## Finding the biaxial strain in the (001) plane that gives LaPd2As2 (I4/mmm) a set volume per atom

The biaxial strain in the (001) plane is sought at which the volume per atom of LaPd2As2 (I4/mmm) comes to 20.075 Å³ (tolerance 0.040 Å³). Method: PET-MAD-S 1.6 in UPET. The available settings are 0, +1.5, +3 and +4.5 %, and no others.

Start at 0 %, which gives 19.513 Å³. Stretching a crystal usually gives it more volume. With the value too low, the search moves to +1.5 %, which gives 19.807 Å³.

The last two runs, joined by a straight line, point to about +2.9 %. At +3 %, the closest available, the result is 20.099 Å³. The result is close enough to 20.075 Å³, so the search is complete after three runs.